Given 10 sheets that contain bismuth, we look for one whose ionisation energy equals 5.499 eV within 0.040 eV, calculating candidates one by one with PBE+D3(BJ) in GPAW 26.7.0. From earlier calculations, the candidates have the following band gap:

| candidate | form | band gap (eV) |
|---|---|---|
| BiSb3Te4Se2 | 2 layers | 0.404 |
| Bi2PICl2 | 2 layers | 1.066 |
| MnBi2Te4 | turned 180°, Te over Te | 0.467 |
| BiSbI6 | single layer | 2.307 |
| Bi4Te2Se3S | 2 layers | 0.404 |
| Bi4TeSe5 | single layer | 0.929 |
| Bi2TeSe2 | turned 180°, Se over Te | 0.761 |
| Bi5SbTe8Se | 2 layers | 0.429 |
| BiSb3Te2Se4 | 2 layers | 0.488 |
| Bi4AsTe4Cl | single layer | 0.279 |

In earlier results for sheets that contain bismuth, crystals with a larger band gap mostly have a higher ionisation energy. This rule, which applies to sheets that contain bismuth, directs the search.

1. A first calculation, for Bi4Te2Se3S, yields an ionisation energy of 5.236 eV.
2. The result falls short of the target. We therefore choose Bi2TeSe2, whose band gap is larger (0.761 eV), and obtain 5.474 eV.

This is the required crystal. The search took two runs.